The aim of this series of runs is to find the strain along [0001] under uniaxial stress at which the maximum zone-centre phonon frequency without LO shift of Lu (hcp) reaches 117 cm⁻¹, within 1 cm⁻¹. Each run is a PBEsol calculation in the unnamed plane-wave code. The settings available for runs are -2, -1, 0, +1 and +2 %, and each run uses exactly one of them.

The initial run is made at +1 % and gives 122 cm⁻¹. This is too high, and a single run does not show which way to move, so a second run is made at 0 %, which gives 127 cm⁻¹.

From a straight line through the previous two points, the target should lie at about +2.0 %. The run at +2 %, the closest setting available, returns 117 cm⁻¹. This is within the tolerance of the target, so the search ended here after three runs.